# Searching crystals that contain scandium for a chosen volume per atom

The goal was to find, among 11 crystals that contain scandium, a crystal with a volume per atom of 14.6 Å³, give or take 0.8 Å³. Candidates were calculated one by one with SCAN in GPAW.

The mean atomic mass was already known for every candidate, as the table below lists.

| candidate | mean atomic mass (u) |
|---|---|
| ScAl (CsCl type) | 36 |
| ScBN2 (P3m1) | 21 |
| ScCd (CsCl type) | 79 |
| Sc2InN3 (P-3m1) | 41 |
| Sc3TlC (Pm-3m) | 70 |
| ScN (rock salt) | 29 |
| LiScS2 (R-3m) | 29 |
| Sc2AlN3 (P-3m1) | 26 |
| CsScBr3 (cubic perovskite) | 84 |
| CsScBr2Cl (P4/mmm) | 75 |
| ScN (P6_3/mmc) | 29 |

For crystals that contain scandium, earlier results suggested that a higher mean atomic mass usually meant a larger volume per atom, so the search followed that lead.

The calculation for ScCd, the first candidate, gave 21.5 Å³. Too high, and the search moved to a lower mean atomic mass, choosing Sc2InN3 (41 u), which gave 11.7 Å³. The value was too low, pointing to a higher mean atomic mass. The next candidate, Sc3TlC with 70 u, gave 18.5 Å³. Here the trail went cold. The wanted crystal, going by the results and the rule that had shaped the search, needed a mean atomic mass between 41 u and 70 u. Every candidate still waiting to be tried fell outside those bounds. Of all the crystals computed, Sc2InN3's value of 11.7 Å³ had been the closest.